Which pressure brings the Fermi velocity of AlCu3 (Fm-3m) to a set value?

We look for the pressure that brings the Fermi velocity of AlCu3 (Fm-3m) to 11.85 ×10⁵ m/s, with a tolerance of 0.01 ×10⁵ m/s. Each run uses LDA (VWN) in FLEUR MaX-R8.1. A separate r2SCAN relaxation fixed the crystal structures before this step. Only the settings 0, 5, 10, 15 and 20 GPa are available for runs.

Run one uses 0 GPa and returns 11.77 ×10⁵ m/s.

Since the first run sits at an end of the available range and falls short of the target, the search continues on the one side that is left. The next run uses 10 GPa and gives 11.92 ×10⁵ m/s.

From a linear estimate, the target lies at about 5.3 GPa. You run the nearest setting, 5 GPa, which gives 11.85 ×10⁵ m/s.

That meets the target within the tolerance. The search ends here, after three runs.